Which of 12 crystals that contain oxygen has a minimum direct gap of 5.49 eV, within 0.30 eV? To answer this, the minimum direct gap is calculated for one candidate at a time with r2SCAN+D3(BJ) in VASP. Earlier calculations give the formation energy of each candidate, as listed below.

\begin{tabular}{lrr}
\hline
candidate & structure & formation energy (eV/atom) \\
\hline
Na2Bi2SO3 & Imm2 & -1.262 \\
CuBiCl2O & Cmcm & -0.911 \\
Sb2AsO2 & C2/m & -0.832 \\
Al2O3 & R-3c & -3.420 \\
CO2 & Pnma & -1.350 \\
Bi2O3 & Fd-3m & -1.305 \\
Cu2Bi2SeSO2 & P4mm & -0.800 \\
Al2O3 & C2/m & -3.386 \\
MgH2O2 & P-3m1 & -1.933 \\
Cd2SeO & P-4m2 & -0.905 \\
GaAgO2 & R-3m & -1.472 \\
H5SeC9ClO & P-1 & -0.124 \\
\hline
\end{tabular}

Previous results show a trend within crystals that contain oxygen: a higher formation energy mostly goes with a smaller minimum direct gap. The search uses this to choose.

For the first candidate, Na2Bi2SO3, the minimum direct gap comes out as 1.91 eV. Since the result falls short of the target, the next candidate is MgH2O2, with a lower formation energy of -1.933 eV/atom. Its result is 5.37 eV. Since its value falls within the tolerance, this crystal is the one sought.